The question here is which of 10 films with (001) faces has a surface energy of 1.673 J/m², within 0.090 J/m². We calculate the surface energy one candidate at a time, with PBEsol in VASP 6.6.1.

Here is the mean nearest-neighbour distance for each candidate, as found in earlier calculations.

```
candidate	crystal structure	film	mean nearest-neighbour distance (Å)
PdPtSe4(001)	P2_1/c	11.8 Å	2.3861
BaSn(001)	Cmcm	9.5 Å	3.2540
Co2Pd(001)	Immm	11.9 Å	2.4684
Fe3Co2(001)	I4/mmm	14.1 Å	2.4016
Sc2AlN3(001)	I4/mmm	6.5 Å	2.0480
PtSn4(001)	Ccce	12.8 Å	2.6975
FeB4(001)	Pnnm	7.5 Å	1.7321
Mg2Zn(001)	C2/m	21.3 Å	2.7499
ScBi(001)	rock salt	5.9 Å	2.9638
MgNiTe4(001)	P2_1/c	6.7 Å	2.5876
```

Earlier results for films with (001) faces show that those with a larger mean nearest-neighbour distance mostly have a lower surface energy. This guides which candidate to try next.

We start with FeB4(001), which gives 2.866 J/m². Too high, so we pick a candidate with a larger mean nearest-neighbour distance. PdPtSe4(001) has 2.3861 Å and gives 0.628 J/m². From the last two results, a linear estimate gives a mean nearest-neighbour distance of about 2.0807 Å. Sc2AlN3(001), at 2.0480 Å, is the closest remaining candidate, and the calculation gives 1.074 J/m². This is where the search stops. Judging by the results and the guiding rule, a matching crystal would have a mean nearest-neighbour distance somewhere between 1.7321 Å and 2.0480 Å. Among the candidates not yet tried, none lies there. The closest result so far is 1.074 J/m², for Sc2AlN3(001).